A longitudinal speed of sound of 6.793 km/s, within 0.200 km/s, is sought among 11 crystals of space group R-3m, calculating the candidates one by one with PBEsol in VASP 6.6.1. The following table gives, for each candidate, the volume per atom obtained in earlier calculations.

```
candidate	volume per atom (Å³)
Zr3Si3N8	10.838
MgCd	21.264
Sr2BIN2	22.774
Bi4Se3	29.603
Ta2Al3Co	14.410
HfTi2B6	8.885
KNaI2	37.655
ZrTaSi2	17.763
KAuF6	15.414
TiTaC2	10.473
BaCdF4	16.248
```

Since earlier results for crystals of space group R-3m mostly pair a larger volume per atom with a lower longitudinal speed of sound, the search is steered accordingly. For KNaI2, the first candidate, the longitudinal speed of sound comes out as 2.643 km/s. Since the result is too low, Sr2BIN2 is taken next, with its smaller volume per atom of 22.774 Å³. It gives 4.052 km/s. The result is too low, which points to a smaller volume per atom. The next candidate is therefore Ta2Al3Co, with a volume per atom of 14.410 Å³, and it gives 5.958 km/s. Drawn through the last two results, a straight line meets the target at a volume per atom of about 10.746 Å³. Nearest among those left is Zr3Si3N8, at 10.838 Å³. It yields 8.150 km/s. The results so far, together with the rule that guided the search, place the volume per atom of the wanted crystal between 10.838 Å³ and 14.410 Å³, yet no untried candidate falls in that interval. The closest result, 5.958 km/s, belongs to Ta2Al3Co, and the search ends here after four runs.